The task is to find the biaxial strain in the (001) plane at which Nb (bcc) has a strain normal to the plane of -0.86 %, to within 0.20 %. The strain normal to the plane is calculated with PBE in Quantum ESPRESSO 7.5. The available settings are -1.5, -0.75, +0.75 and +1.5 %, and no other values can be run.

We start at -0.75 %. The result is 0.80 %. The value so far is too high. Since a crystal that is stretched in a plane usually gets thinner across it, the next setting to try is +0.75 %, which gives -0.82 %. Since this value lies within the tolerance, no further run is needed.